**Finding the pressure that gives Al5BN6 (P3m1) the wanted band gap**

I looked for the pressure that brings the band gap of Al5BN6 (P3m1) to 5.10 eV, within 0.02 eV, using r2SCAN in GPAW 26.7.0. Only 0, 2.5, 5, 7.5 and 10 GPa are available as settings for the runs, so intermediate values can't be checked directly.

Starting at 7.5 GPa, the result is 5.01 eV. That's too low, and from one run there's no telling which way to go, so the second run is at 5 GPa. It gives 4.91 eV. The linear estimate from the last two runs is about 9.8 GPa. I used the nearest available setting, 10 GPa, and got 5.11 eV. This one is inside the tolerance, which ends the search.